Among 8 crystals that contain oxygen, I looked for one with an electronic permittivity of 5.557, within 0.020. I calculated the electronic permittivity with PBE+U in the unnamed plane-wave code, one candidate at a time. Before these calculations, the crystal structures were relaxed with PBEsol.

Here are the candidates with their band gap, as found in earlier calculations:

```
candidate,structure,band gap (eV)
Zr2HfTiO8,Amm2,3.1
Zr3HfO8,Amm2,4.1
SrTiO3,P4mm,2.4
BaTiO3,P4mm,2.3
TiGeO3,P4mm,1.8
CaTiO3,P4mm,2.8
HfTi3O8,Amm2,3.2
PbTiO3,P4mm,2.3
```

I chose candidates using a trend from earlier results for crystals that contain oxygen. Within this group, a larger band gap is mostly accompanied by a lower electronic permittivity. First I calculated BaTiO3 and got 5.639. Too high. I picked SrTiO3 next, with a larger band gap of 2.4 eV, and obtained 5.561. With this result within the tolerance, the search is over after two runs, and this is the crystal I was after.